# Search over strain along [11-20] under uniaxial stress for a chosen density of W3MoSe2S6 (P3m1)

Search over strain along [11-20] under uniaxial stress for W3MoSe2S6 (P3m1): the density should come to 7.319 g/cm³ within 0.009 g/cm³. Calculations: optB88-vdW, CP2K 2026.2. Runs are limited to -1.5, 0, +1.5 and +3 %.

First run at 0 %: 7.258 g/cm³. Current value: too low. It is known that stretching a crystal usually lowers its density. This points to -1.5 % as the next setting, and it gives 7.324 g/cm³. This meets the target within the tolerance, and no further runs are needed.